### Mean nearest-neighbour distance of InSbAsP (Pmm2) as a function of biaxial strain in the (010) plane

This section determines the biaxial strain in the (010) plane at which InSbAsP (Pmm2) has a mean nearest-neighbour distance of 2.730 Å, within 0.002 Å, using PBEsol in VASP 6.6.1. Calculations can only be run at -1.5, -0.75, 0, +0.75 and +1.5 %.

A first run at 0 % results in 2.705 Å. Since the value is too low and the direction is not yet known, a second run follows at -1.5 %, giving 2.729 Å. Since the result falls within the tolerance of the target, the search ends.